# Screening crystals that contain boron for a target maximum zone-centre phonon frequency without LO shift

Calculations with PET-OMAD-S in UPET were made one candidate at a time to find which of 10 crystals that contain boron had a maximum zone-centre phonon frequency without LO shift of 908 cm⁻¹, with a tolerance of 20 cm⁻¹. The table below lists the mean atomic mass of the candidates, which was known before the search began.

| candidate | mean atomic mass (u) |
|---|---|
| Ga2B2PN3 (Amm2) | 29.26 |
| BPO4 (I-4) | 17.63 |
| YAlB2N4 (R3m) | 24.19 |
| AlBP2 (R3m) | 24.93 |
| Li2BC2 (I4/mmm) | 9.74 |
| YRh3B (Pm-3m) | 81.69 |
| GaAu2Si2B (P-6m2) | 88.44 |
| NbVB (P3m1) | 51.55 |
| AgBS2 (R3m) | 45.70 |
| LiCuB2C2 (Imm2) | 19.35 |

For crystals that contain boron, earlier work had found that the maximum zone-centre phonon frequency without LO shift tended to be lower when the mean atomic mass was higher. This served as a guide in choosing candidates.

The first crystal calculated was BPO4. Its maximum zone-centre phonon frequency without LO shift came out at 1090 cm⁻¹.

Since the result was too high, the search moved to Ga2B2PN3, a crystal with a higher mean atomic mass of 29.26 u. Its value was 911 cm⁻¹.

This result met the target of 908 cm⁻¹ within the tolerance, so the crystal sought had been identified after two runs.